Adjustment of the mean nearest-neighbour distance of MoS2 (R3m) by variation of the share of S replaced by Se

The mean nearest-neighbour distance of MoS2 (R3m) is to be brought to 2.5290 Å, within 0.0060 Å, by choice of the share of S replaced by Se. Runs at several settings are calculated with PBE+D3(BJ) in VASP. Runs may be carried out at 0, 25, 50, 87.5 and 100 %, and at no other settings.

The first run is made at 0 %, and 2.3986 Å is obtained.

Too low a value was returned by the first run, made at an extreme setting. This left settings on a single side, of which 25 % was taken next. It gave 2.4194 Å.

The direction was right, but the step was too short. A run further on, at 50 %, gives 2.4405 Å.

Since the last step was in the right direction but too small, 87.5 % is calculated next, yielding 2.4834 Å.

The last step went the right way but not far enough, so 100 % is tried next. It gives 2.5279 Å.

Since the tolerance is satisfied, the search stops at this point, after five runs.